# Finding the biaxial strain in the (0001) plane that gives Mg2Zn3Cd2O7 (R3m) the wanted in-plane stress

To find out at which biaxial strain in the (0001) plane the in-plane stress of Mg2Zn3Cd2O7 (R3m) equals -2.21 GPa within 0.40 GPa, a series of SevenNet-0 runs was made in SevenNet 0.13.0. Keep in mind that results exist only at -2.4, -1.2, +1.2 and +2.4 %.

We start at +2.4 %, which gives 4.10 GPa.

So far the result is too high. We know that more stretching needs more tensile stress, so the search moves to -1.2 %. That run gives -2.21 GPa.

This hits the target. The setting is -1.2 %, with a value of -2.21 GPa, found in two runs.